We search among 8 crystals of space group I4/mmm that contain germanium for a crystal with a density of states near the Fermi level of 0.67 states/eV per atom, within 0.01 states/eV per atom. We calculate the density of states near the Fermi level for one candidate at a time with PBE in SIESTA.

The following table collects the mean nearest-neighbour distance of each candidate as obtained in earlier calculations.

```
candidate	mean nearest-neighbour distance (Å)
Zn3Ge	2.82
LaPd2Ge2	2.72
SrNi2Ge2	2.58
LaCu2Ge2	2.64
LaRu2Ge2	2.65
CaCu2Ge2	2.61
LaNi2Ge2	2.58
SrCu2Ge2	2.66
```

The choice of candidates follows a trend seen in earlier results for crystals of space group I4/mmm that contain germanium. In these, a larger mean nearest-neighbour distance usually comes with a lower density of states near the Fermi level. The first candidate is LaPd2Ge2, whose density of states near the Fermi level comes out at 0.55 states/eV per atom. To bring the value up, we move to SrCu2Ge2, which has a smaller mean nearest-neighbour distance (2.66 Å). Its result is 0.32 states/eV per atom. SrCu2Ge2 departs from the expected trend and moves the value away from the target. Other factors than the mean nearest-neighbour distance play a role, and the search continues. To bring the value up, we move to SrNi2Ge2, which has a smaller mean nearest-neighbour distance (2.58 Å). Its result is 0.66 states/eV per atom. The value matches the target of 0.67 states/eV per atom within the tolerance, so this crystal ends the search after three runs.